The task is to set the pressure so that the mean nearest-neighbour distance of HfSnO4 (R-3m) is 2.1659 Å, give or take 0.0009 Å. We use PET-MAD-S 1.6 calculations in UPET. Only the following settings are possible for the runs: 0, 2.5, 5 and 7.5 GPa.

At 0 GPa, the first run gives 2.1775 Å. The result was too high, so the setting had to change. From physics, pressure usually brings the atoms closer together. This points to 5 GPa, which gave 2.1655 Å. This is within the tolerance, and the search is finished.